### Matching a target volume per atom of AlPO4 (I-4) through adjustment of the strain along [110] under uniaxial stress

Calculations with MACE-MPA-0 in MACE are used to find the strain along [110] under uniaxial stress at which the volume per atom of AlPO4 (I-4) matches 16.287 Å³, with a tolerance of 0.030 Å³. Runs were possible at -1.2, 0, +1.2 and +2.4 % only, and the discussion below is confined to these settings.

At 0 %, the initial calculation yields a value of 16.383 Å³. At −1.2 %, the calculation gives 16.222 Å³. This setting was selected because the preceding value was too high and because stretching a crystal usually gives it more volume. It follows that none of the available settings satisfies the criterion. The target of 16.287 Å³ lies between the values obtained at −1.2 % and 0 %, two neighbouring settings, but each deviates by more than the tolerance. The smaller deviation belongs to −1.2 %, at 16.222 Å³. By linear interpolation, the target would be reached at approximately −0.7 %.